The aim is to locate the biaxial strain in the (110) plane for which BaTiO3 (cubic perovskite) has a volume per atom of 13.254 Å³, accurate to 0.020 Å³, and Quantum ESPRESSO calculations at the PBE level serve this purpose. Calculations are available only at 0, +0.8, +1.6 and +2.4 %, so the answer has to be drawn from these settings.

Starting at 0 %, one obtains 12.955 Å³. The result so far was too low, and since stretching a crystal usually gives it more volume, the next run used +1.6 %, which gave 13.256 Å³. The result is therefore close enough to the target, and the search concluded after two runs. An interpolation between the runs places the exact value of 13.254 Å³ at about +1.589 %.